Setting the band gap of CdSnSeS (single layer) by varying the biaxial strain in its plane

Which biaxial strain in its plane gives CdSnSeS (single layer) a band gap of 0.737 eV, allowing 0.040 eV? The answer comes from calculations with SCAN, run in VASP 6.6.1. All calculations start from structures that had been relaxed with PBEsol. Runs can only be done at -1.6, -0.8, 0, +0.8 and +1.6 %. Nothing in between is available.

The search begins at +1.6 %, with a result of 1.046 eV. With the first run at an extreme setting giving too high a value, there was only one way to go, and +0.8 % was run next, giving 0.906 eV. A straight line through the two latest runs crosses the target at about -0.17 %. The run at 0 %, nearest to this, gives 0.748 eV. That is close enough to the target of 0.737 eV, so the search stops here after three runs.